# Sulfur-doped crystals screened for a target change in volume per atom

There are 12 sulfur-doped crystals to choose from. We look for one with a change in volume per atom of 6.30 %, within 0.30 %. The change in volume per atom is calculated with PBE in Quantum ESPRESSO, one candidate at a time. The distance to the site's neighbours of each candidate was calculated earlier. The next table gives these values.

| candidate | crystal structure | defect | mean distance to neighbours (Å) |
|---|---|---|---|
| TlCl | rock salt | S-doped, cell of 32 atoms | 3.0870 |
| BaCa2AsP | P4mm | S-doped, cell of 30 atoms | 2.8453 |
| Si3N4 | P6_3/m | S-doped, cell of 28 atoms | 2.1400 |
| In2AsP | C222 | S-doped, +1% biaxial strain in the (110) plane, cell of 32 atoms | 2.6926 |
| Al2PN | R-3m | S-doped, cell of 28 atoms | 2.4590 |
| ScAl2In3N6 | P3m1 | S-doped, cell of 48 atoms | 2.4172 |
| Al5As4P | R3m | S-doped, cell of 40 atoms | 2.4845 |
| Si3Ge3N8 | Pm | S-doped, cell of 28 atoms | 2.1873 |
| TiN | rock salt | S-doped, cell of 32 atoms | 2.3389 |
| Hf3TiC2N2 | P4mm | S-doped, cell of 32 atoms | 2.4761 |
| Mg2BeCd2Te5 | R3m | S-doped, cell of 30 atoms | 2.5249 |
| YScGaN3 | P3m1 | S-doped, −3% biaxial strain in the (0001) plane, cell of 24 atoms | 2.4441 |

We know something about sulfur-doped crystals from earlier results. When their distance to the site's neighbours rises, their change in volume per atom mostly falls. So a candidate with a larger distance to the site's neighbours likely has a smaller change in volume per atom. We begin with S-doped Al2PN, which gives 0.59 %. This is too low. So we pick a crystal with a smaller distance to the site's neighbours: S-doped Si3Ge3N8, with 2.1873 Å. It gives 6.13 %. The result is close enough to the target. This crystal is the answer.